### Setting the volume per atom of BaIn2 (P4/nmm) through the strain along [110] under uniaxial stress

The volume per atom of BaIn2 (P4/nmm) is to be brought to 32.821 Å³, within 0.040 Å³. The required strain along [110] under uniaxial stress is found by runs with PBEsol, done in VASP. Only the settings -4.5, -3, -1.5 and 0 % are available for runs.

At 0 %, a first value of 33.408 Å³ is obtained. -3 % is chosen next. The reason is that the current value is too high and stretching a crystal usually gives it more volume. The run at -3 % gives 32.827 Å³. The target of 32.821 Å³ is therefore reached within the tolerance. The search stops here.